We now ask which of 15 crystals that contain silicon has a volume per atom of 13.0 Å³, within 0.4 Å³. The volume per atom is calculated with r2SCAN in the unnamed code, one candidate at a time.

Each candidate comes with a known mean atomic mass, listed here.

| candidate | structure | mean atomic mass (u) |
|---|---|---|
| CoNi3Si8 | Imma | 38 |
| Cd3SiS | P3m1 | 79 |
| SiPb6C5 | Cm | 111 |
| Ni3IrSi2Ge2 | I4mm | 71 |
| NbSiC2 | P3m1 | 36 |
| ZrHfSiN3 | I4mm | 57 |
| TiSiGe | C2/c | 50 |
| HfSiSn2O8 | P2 | 48 |
| ZnAg6Si | Pmm2 | 93 |
| ZrHfMo2Si4 | Pmm2 | 72 |
| SrSi2 | I4_1/amd | 48 |
| Nb2SiO | Imm2 | 57 |
| Mo5Si3 | I4/mcm | 71 |
| Si6GeSnC4 | P1 | 34 |
| SiGe2SnO8 | Cmmm | 35 |

Earlier results for crystals that contain silicon show that those with a higher mean atomic mass mostly have a larger volume per atom. We use this to guide the choice of candidates. For NbSiC2, the first crystal we calculate, the volume per atom is 12.2 Å³. This is too low, so we turn to a crystal with a higher mean atomic mass: CoNi3Si8, whose mean atomic mass is 38 u. It gives 12.8 Å³. This crystal is the one we were looking for, so the search ends here.